A density of 1.250 g/cm³, within 0.030 g/cm³, is sought among 11 crystals that contain lithium. For this purpose, the candidates are calculated individually with LAMMPS 22 Jul 2025 at the MEAM level. Known values of the mean atomic mass are collected for every candidate in the table below.

```json
[
  {"candidate": "Li2Mg", "structure": "cubic Laves", "mean atomic mass (u)": 12.73},
  {"candidate": "LiMg2", "structure": "P6_3/mmc", "mean atomic mass (u)": 18.52},
  {"candidate": "Li7Mg", "structure": "P-6m2", "mean atomic mass (u)": 9.11},
  {"candidate": "Li7Mg", "structure": "Im-3m", "mean atomic mass (u)": 9.11},
  {"candidate": "LiMg", "structure": "WC type", "mean atomic mass (u)": 15.62},
  {"candidate": "Li2Mg", "structure": "Cmcm", "mean atomic mass (u)": 12.73},
  {"candidate": "LiMg2", "structure": "P-6m2", "mean atomic mass (u)": 18.52},
  {"candidate": "LiMg2", "structure": "P-62m", "mean atomic mass (u)": 18.52},
  {"candidate": "Li5Mg", "structure": "P-6m2", "mean atomic mass (u)": 9.83},
  {"candidate": "Li5Mg", "structure": "P-62m", "mean atomic mass (u)": 9.83},
  {"candidate": "LiMg7", "structure": "Im-3m", "mean atomic mass (u)": 22.13}
]
```

For crystals that contain lithium, a higher mean atomic mass has been found in earlier results to go mostly with a higher density, and the selection was guided accordingly. The calculation for LiMg7, chosen as the first candidate, gives 1.637 g/cm³. With the result above the target, LiMg is selected next for its lower mean atomic mass of 15.62 u. This yields 1.235 g/cm³. As this value lies within the tolerance of the target, the search among the crystals was concluded with this candidate.